## Candidates from crystals of space group P2_1/c with a target band gap

Which of 11 crystals of space group P2_1/c has a band gap of 2.228 eV, within 0.200 eV? The band gap is calculated for one candidate at a time with LDA in VASP. The crystal structures had been relaxed beforehand with PBEsol.

Each candidate's mean atomic mass is available in advance, as listed here.

| candidate | mean atomic mass (u) |
|---|---|
| ScAl2InO6 | 31 |
| SiO2 | 20 |
| LiNbO3 | 30 |
| ZrO2 | 41 |
| LiBiO3 | 53 |
| YScGa2O6 | 37 |
| HfO2 | 70 |
| TiO2 | 27 |
| IrRuSe4 | 102 |
| CsGaSe3 | 88 |
| PdSeS | 72 |

Among crystals of space group P2_1/c, a higher mean atomic mass mostly goes with a smaller band gap, according to earlier results. The search uses this.

Run 1 is LiNbO3. Its band gap is 3.342 eV. The result exceeds the target. Next is a crystal with a higher mean atomic mass, LiBiO3 (53 u), which gives 0.566 eV. The result falls short of the target. Next is a crystal with a lower mean atomic mass, ScAl2InO6 (31 u), which gives 2.567 eV. From the last two points, a linear estimate points to a mean atomic mass of roughly 35 u. YScGa2O6, with 37 u, is the nearest candidate left. Its result is 2.246 eV. The target value 2.228 eV is met by this crystal, and the search stops.